## Search for a target mean nearest-neighbour distance among crystals of four elements

The aim is to find, among 12 crystals of four elements, one with a mean nearest-neighbour distance of 2.820 Å to within 0.040 Å. Candidates are calculated one after another using MACE-MPA-0 in MACE 0.3.16. The table below gives the mean atomic mass of each candidate, which is available in advance.

| candidate | structure | mean atomic mass (u) |
|---|---|---|
| Ca2AlAgTe4 | I-42m | 90.68 |
| La3GdPt4Bi4 | P-43m | 182.52 |
| Zr3CoPd2Ge3 | Amm2 | 84.81 |
| SiGe2SnO8 | Pmmm | 35.00 |
| Ag2ReMoO6 | R-3 | 59.39 |
| Zr4W3MoSi8 | Pm | 77.32 |
| ZrHfNb2Si8 | Imm2 | 56.68 |
| Al3InAs3P | Cm | 56.44 |
| AlGa4BN6 | P3m1 | 33.39 |
| TiCdTeO2 | P4/mmm | 63.98 |
| MgZn2HgO4 | Ima2 | 52.46 |
| FeCo2WP2 | Pmn2_1 | 69.92 |

For crystals of four elements, earlier results indicate that the mean nearest-neighbour distance is mostly larger where the mean atomic mass is higher. This trend guides the choice.

The first candidate is AlGa4BN6, with a calculated mean nearest-neighbour distance of 1.846 Å. Since the result falls short of the target, the next candidate is La3GdPt4Bi4, with a higher mean atomic mass of 182.52 u. Its result is 2.973 Å. Too high a result leads to Ca2AlAgTe4, a candidate with a lower mean atomic mass (90.68 u). The calculation gives 2.802 Å. The result matches the target of 2.820 Å within the tolerance, so this is the crystal that was looked for.